Which of 8 crystals that contain magnesium has a band gap of 5.5 eV, to within 0.1 eV? The band gap is calculated with PBE+U in VASP 6.6.1, one candidate at a time. It should be borne in mind that the atomic positions and cell shapes come from a prior relaxation with r2SCAN.

The mean atomic mass of each candidate is already known and is given in the table below.

```json
[
  {"candidate": "Mg2Zn3HgS6 (P3m1)", "mean atomic mass (u)": 53.1},
  {"candidate": "MgTiO3 (R3c)", "mean atomic mass (u)": 24.0},
  {"candidate": "Mg3Zn2O5 (C2/m)", "mean atomic mass (u)": 28.4},
  {"candidate": "MgZnO2 (I4_1/amd)", "mean atomic mass (u)": 30.4},
  {"candidate": "MgZrO3 (R3c)", "mean atomic mass (u)": 32.7},
  {"candidate": "MgSiO3 (R3c)", "mean atomic mass (u)": 20.1},
  {"candidate": "Mg3Zn2HgSe2S4 (Cm)", "mean atomic mass (u)": 57.5},
  {"candidate": "MgCo2O4 (Pmmn)", "mean atomic mass (u)": 29.5}
]
```

For crystals that contain magnesium, earlier results indicate that the band gap is mostly smaller where the mean atomic mass is higher. We let this steer the search. The first candidate is Mg3Zn2HgSe2S4, whose band gap comes out at 1.4 eV. That is too low, so we turn to a crystal with a lower mean atomic mass: MgTiO3, whose mean atomic mass is 24.0 u. It gives 4.0 eV. The target has not been reached, and so the next choice is MgSiO3, with a lower mean atomic mass (20.1 u). This gives 5.5 eV. So this is the crystal we were seeking, and no further candidates need be examined.